MoSeS (single layer), band gap. Want 1.61 eV, within 0.01 eV. Will scan strain along the line at right angles to a shortest lattice vector under uniaxial stress. PBE calculations in SIESTA. Before these runs, all structures were relaxed with PBEsol. Settings are limited to 0, +0.5, +1 and +2 %. Other values cannot be run.

Initial setting 0 %. Got 1.70 eV. The first run used the setting at one end of the range. Its value was too high. Only settings on one side are left, so +0.5 % is next. It gives 1.66 eV.

A line through the last two points hits the target near +1.12 %. Closest option is +1 %. Got 1.61 eV. This meets the target of 1.61 eV. Done after three runs.

Table of runs, in order:

| strain (%) | band gap (eV) |
|---|---|
| 0 | 1.70 |
| 0.5 | 1.66 |
| 1 | 1.61 |